Finding a target band gap among crystals that contain arsenic

This search looked among 13 crystals that contain arsenic for one with a band gap of 1.202 eV, within 0.050 eV. Candidates were calculated one after another using PBEsol in Elk. Before these calculations, all structures were relaxed with PBE. Known values of mean atomic mass for the candidates are listed below.

| candidate | mean atomic mass (u) |
|---|---|
| AlIn2Sb2As (Imm2) | 95.84 |
| AlGaIn2As2P2 (Pm) | 67.27 |
| GaAlAs2 (R3m) | 61.64 |
| BaCa2AsP (P4mm) | 64.68 |
| AsTe (rock salt) | 101.26 |
| GaInBiAs (Pmm2) | 117.11 |
| AlIn2SbAs2 (I-4m2) | 88.04 |
| LiMgAs (half-Heusler) | 35.39 |
| NaBeAs (P6_3/mmc) | 35.64 |
| Cs2AgAsCl6 (Fm-3m) | 66.13 |
| Ga4SbAs3 (P-43m) | 78.18 |
| Ti2Co2SbAs (P-4m2) | 68.38 |
| InAs (wurtzite) | 94.87 |

In earlier results for crystals that contain arsenic, those with a higher mean atomic mass mostly had a smaller band gap, and this trend guided the search. The search started from Ti2Co2SbAs, which gave 1.122 eV. Since the value was too low, BaCa2AsP was calculated next, as its mean atomic mass of 64.68 u was lower. The result was 1.558 eV. Since the value was too high, AlGaIn2As2P2 was calculated next, as its mean atomic mass of 67.27 u was higher. The result was 0.272 eV. The result was below the target, and the next candidate was chosen with a lower mean atomic mass. This was Cs2AgAsCl6 (66.13 u), which gave 1.192 eV. The value was within the tolerance, so this crystal was taken as the result of the search.